**MgCl2 (single layer): the biaxial strain in its plane for a given ionisation energy**

The task is to find the biaxial strain in its plane at which MgCl2 (single layer) has an ionisation energy of 8.36 eV, within 0.01 eV. The calculations use LDA in GPAW. Runs are possible only at -0.5, 0, +0.5 and +1 %.

At 0 %, the first calculation gives 8.33 eV. This is below the target. To learn which way to go, a second run is made at +0.5 %. It gives 8.36 eV. This matches the target of 8.36 eV within the tolerance. The search stops here.